This part of the report searches for the strain along [0001] under uniaxial stress that gives CoPdSeO (R3m) a Fermi velocity of 2.681 ×10⁵ m/s, within 0.020 ×10⁵ m/s, based on calculations with r2SCAN in VASP 6.6.1. These calculations start from crystal structures which had been relaxed with PBEsol beforehand. Only the settings -1.5, -0.75, 0, +0.75 and +1.5 % were available for the runs.

I started with a run at -0.75 %, which gives 2.973 ×10⁵ m/s. As the value so far is too high and one run gives no direction, a second calculation at 0 % was carried out, with the result 2.854 ×10⁵ m/s. Drawing a straight line through the last two results, the target would be reached at about +1.09 %. The closest setting available is +0.75 %, and it gives 2.728 ×10⁵ m/s. The previous step went the right way without getting far enough, and so the next run at +1.5 %, further on, gives 2.606 ×10⁵ m/s. Neither +0.75 % nor +1.5 % meets the tolerance, although the target of 2.681 ×10⁵ m/s lies between their results and the two settings are neighbours. The closest result is 2.728 ×10⁵ m/s, from +0.75 %. Drawing a straight line between both results gives about +1.04 % for the target.